### Finding the biaxial strain in the (001) plane that gives Ta2Nb2V3N7 (C2/m) a set density

At which biaxial strain in the (001) plane does the density of Ta2Nb2V3N7 (C2/m) reach 9.807 g/cm³, within 0.010 g/cm³? PET-OMAD-S calculations in UPET answer this. Calculations are limited to the settings -1.2, 0, +1.2 and +2.4 %.

The first run, at 0 %, gives 9.734 g/cm³. So far the result is too low, and stretching a crystal usually lowers its density. The search therefore moves to -1.2 % and obtains 9.812 g/cm³.

The result is close enough to 9.807 g/cm³, and the search ends here. By interpolation, the setting for exactly 9.807 g/cm³ is about -1.12 %.